### Searching crystals that contain titanium for a crystal with a chosen Young's modulus

This search aims to find which of 10 crystals that contain titanium reaches a Young's modulus of 287 GPa, to within 10 GPa. The calculations use PET-OMAD-S in UPET, one crystal after another. The table below gathers the formation energy of each candidate, taken from earlier calculations.

| candidate | structure | formation energy (eV/atom) |
|---|---|---|
| TiTa2Nb2N5 | I4/mmm | -1.3270 |
| TiCu2HgTe4 | I-42m | -0.1797 |
| TiTaC | Imma | -0.6656 |
| Ti2RuMoN2 | Imm2 | -0.8709 |
| TiZn3 | Cu3Au type | -0.2198 |
| SrTiB4C4 | P4/m | -0.1439 |
| Ti2NbRu3 | Cmmm | -0.5581 |
| TiCu | P4/nmm | -0.1593 |
| Hf3TiSi2C6 | P31m | -0.1545 |
| Zr2Ti2CN3 | R3m | -1.6874 |

Earlier results for crystals that contain titanium offer a useful guide: among them, a higher formation energy mostly goes with a lower Young's modulus. That pattern shapes the choice of which candidate to try.

The calculation begins with SrTiB4C4 and returns 249 GPa.

The result falls short, which calls for a crystal with a lower formation energy. The choice falls on TiZn3, at -0.2198 eV/atom, and the calculation gives 125 GPa.

Against expectation, TiZn3 takes the value away from the target. The formation energy alone cannot decide the matter, and the search goes on. Being too low, the result points towards a lower formation energy, so Ti2RuMoN2 is tried next. Its formation energy is -0.8709 eV/atom, and it yields 293 GPa.

The result sits close enough to the target to settle the matter, and the search ends with this crystal after three runs.